# W3MoSi6Ge2 (Pm): the strain along [010] under uniaxial stress for a given density

This search looks for the strain along [010] under uniaxial stress that gives W3MoSi6Ge2 (Pm) a density of 9.48 g/cm³ ± 0.01 g/cm³. The runs are made with MACE-MPA-0 in MACE 0.3.16. Runs are possible only at 0, +1, +2 and +3 %.

At 0 %, the first calculation gives 9.55 g/cm³.

So far the value is too high. It is known that stretching a crystal usually lowers its density. This points to +2 % as the next setting. The result is 9.42 g/cm³.

A linear estimate from the last two runs puts the target at about +1.1 %. The closest setting on offer is +1 %. It gives 9.49 g/cm³.

This matches the target of 9.48 g/cm³ within the tolerance. The search stops here.

Each run above appears in the table below. The rows follow the order of the runs.

| strain (%) | density (g/cm³) |
|---|---|
| 0 | 9.55 |
| 2 | 9.42 |
| 1 | 9.49 |